For Cu3Ag3Sn2 (P-6m2), the strain along [1-100] under uniaxial stress is to be found at which the uniaxial stress equals -2.1 GPa to within 0.2 GPa. The question is answered by calculations with PBEsol, using VASP. No settings other than -2.4, -1.2, +1.2 and +2.4 % were considered in the calculations.

A first run is made at +2.4 %. It gives 2.0 GPa. The next run used -1.2 %, which gave -1.1 GPa. This setting was chosen on the side indicated by physics, since more stretching needs more tensile stress and the preceding value was too high. The target is estimated at about -2.4 % by a straight line through the two latest runs. The nearest setting that can be used is -2.4 %, and it gives -2.1 GPa. This value lies within the tolerance, so the search was concluded after three runs.